## Selecting a crystal from crystals that contain cadmium by its volume per atom

In this section I try to find which of 12 crystals that contain cadmium has a volume per atom of 19.481 Å³ to within 0.800 Å³, calculating the volume per atom of one candidate after another with r2SCAN in the unnamed plane-wave code.

The following table gives the mean atomic mass of each candidate, which was known before the search.

```
candidate           mean atomic mass (u)
Zn3CdS4 (P3m1)                      54.6
Ca3CdF8 (Pm-3m)                     32.1
LiCd3 (Cu3Au type)                  86.0
Mg3CdTe4 (P-43m)                    87.0
AlCd (R-3m)                         69.7
Cd2HgSe2S (P3m1)                   102.6
ZnCd2S3 (P3m1)                      64.4
CdCu2SnTe4 (I-42m)                 108.6
MgZn2CdS4 (P3m1)                    49.5
CdPb3S4 (Pm-3m)                    107.8
MgCd4Te4Se (R3m)                   106.3
CdSnO3 (R-3)                        55.8
```

The choice of candidates was guided by earlier results for crystals that contain cadmium, which show that those with a higher mean atomic mass mostly have a larger volume per atom as well.

Starting with Ca3CdF8, the volume per atom comes out as 13.325 Å³.

The result is too low, which points to a higher mean atomic mass. The next candidate is therefore CdSnO3, with a mean atomic mass of 55.8 u, and it gives 13.003 Å³.

Against the rule of thumb, CdSnO3 moved the result further from the target, which shows that the mean atomic mass alone does not decide the outcome, and the search goes on. Since the result is too low, I chose a crystal with a higher mean atomic mass next, namely LiCd3 (86.0 u), and it gives 19.997 Å³.

Since this result lies within the tolerance, this crystal is the one being looked for, and the search was complete after three runs.